Finding the share of W replaced by Mo that gives NbW3Se8 (Pmm2) a chosen lattice parameter c

The share of W replaced by Mo is varied until the lattice parameter c of NbW3Se8 (Pmm2) comes to 5.7928 Å, within 0.0003 Å. The runs use r2SCAN+D3(BJ) in the unnamed plane-wave code. A run can be set up at 0, 33.3, 66.7 and 100 %, but not at any other setting.

The search starts at 100 %. The result is 5.7937 Å. An end setting was tried first, and the value it gave lies above the target. The remaining candidates are therefore all on one side. 33.3 % is next and yields 5.7880 Å.

The results at 33.3 % and 100 % bracket the target. The next run is at 66.7 %, in between, and gives 5.7920 Å. The target of 5.7928 Å falls between two neighbouring settings, 66.7 % and 100 %. Neither result is close enough. The closer of the two is 66.7 %, which gives 5.7920 Å. Drawing a straight line between the results, the target corresponds to about 82 %.